We look for a maximum zone-centre phonon frequency without LO shift of 873 cm⁻¹, within 30 cm⁻¹, among 13 crystals of space group Amm2. The candidates are calculated one after the other with PBEsol, run in VASP.

The volume per atom of each candidate has been calculated before. These results are collected below.

```
candidate   volume per atom (Å³)
Si7Sn                     21.631
HgPb3Te3Se                31.814
CsNbO3                    17.009
Si3SnC4                   11.645
RbNaTa2O6                 12.682
Si7Pb                     22.012
KNbO3                     12.829
TiTaGe2                   16.124
La2SiGe                   25.344
Na2TaNbO6                 16.612
Mg4H7F                    10.170
Si7Ge                     20.351
Ta2NbN3                   10.653
```

We can make use of earlier results for crystals of space group Amm2. In those, the volume per atom and the maximum zone-centre phonon frequency without LO shift mostly move in opposite directions, so a larger volume per atom points to a lower maximum zone-centre phonon frequency without LO shift.

Our first calculation is for Mg4H7F. The maximum zone-centre phonon frequency without LO shift is 1469 cm⁻¹.

We are above the target, so the next crystal should have a larger volume per atom. Si7Sn fits, with 21.631 Å³, and gives 487 cm⁻¹.

The last two results define a straight line. It reaches the target at a volume per atom of roughly 17.126 Å³, so we take CsNbO3, with 17.009 Å³. The result is 827 cm⁻¹.

Following the straight line through the last two results leads to a volume per atom near 16.384 Å³. The best match left is Na2TaNbO6, at 16.612 Å³. Its value is 892 cm⁻¹.

Na2TaNbO6 gives 892 cm⁻¹, and the target is met. In all, four runs were needed.